Calculations with SCAN in GPAW are used to find out at which strain along [11-20] under uniaxial stress the band gap of BN (P6_3/mmc) equals 3.974 eV, to within 0.005 eV. Before these calculations, the structures had been relaxed with a different method, rev-vdW-DF2. Calculations are possible at 0, +0.8, +1.6 and +2.4 %. Settings in between these values are not covered.

At 0 %, the first calculation gives 4.000 eV.

With the first run at the edge of the available settings already too high, the search can only continue in one direction. It proceeds to +1.6 %, where the result is 3.944 eV.

From the last two runs, a linear estimate puts the target at about +0.74 %. The run is made at +0.8 %, the nearest available setting, and gives 3.974 eV.

This value matches 3.974 eV within the tolerance, which ends the search.